**Log: screening crystals of space group C2/m that contain nitrogen by effective electron mass**

I am searching 11 crystals of space group C2/m that contain nitrogen for an effective electron mass of 0.23 mₑ, within 0.01 mₑ, calculating one candidate at a time with LDA in CP2K. Before these runs, the structures were relaxed with PBEsol.

I collected the band gap of the candidates from earlier calculations:

\begin{tabular}{lr}
\hline
candidate & band gap (eV) \\
\hline
Sc2Al2InN5 & 1.671 \\
YSc2Al3N6 & 0.813 \\
Sc4AlInN6 & 0.842 \\
Sc3In2N5 & 1.303 \\
Sc4GaInN6 & 0.929 \\
Sc2InN3 & 0.900 \\
Sc2GaN3 & 0.609 \\
Y5InN6 & 0.502 \\
ScInN2 & 1.367 \\
YSc2Al2N5 & 0.520 \\
Sc3Al2InN6 & 0.717 \\
\hline
\end{tabular}

Earlier results for crystals of space group C2/m that contain nitrogen show that those with a larger band gap mostly have a larger effective electron mass. I use this to choose the next candidate.

Starting with Sc2InN3, I get an effective electron mass of 0.40 mₑ.

Above target. Next candidate: Y5InN6, band gap 0.502 eV, which is smaller. It gives 0.24 mₑ.

This is within tolerance, so the search ends here after two runs.